Let's find a crystal among 13 crystals of space group P3m1 whose elastic constant C11 is 421.93 GPa, within 10.00 GPa. We run the unnamed code with PBEsol on one candidate at a time.

From earlier calculations, we already know the volume per atom of each candidate:

| candidate | volume per atom (Å³) |
|---|---|
| AlGa5As2P4 | 21.23 |
| NbAlC2 | 12.25 |
| TaMoN | 12.65 |
| TaVMoP3 | 14.19 |
| Si3Ge3Sn2 | 24.43 |
| Al2InAsP2 | 22.82 |
| Y3Sc2InAs6 | 22.26 |
| MgCd3Te2Se2 | 30.85 |
| Si7Sn5 | 25.61 |
| TaSi2C3 | 11.55 |
| In3Bi2P | 33.44 |
| WMoB | 12.68 |
| MgZn5Te5S | 27.24 |

For crystals of space group P3m1, earlier results suggest that a larger volume per atom mostly goes with a lower elastic constant C11. That tells us which candidate to try. We start with Si7Sn5, and its elastic constant C11 comes out as 106.75 GPa. As the result falls short of the target, TaSi2C3, with a smaller volume per atom of 11.55 Å³, is calculated next and gives 415.05 GPa. This is the one, so we stop the search here.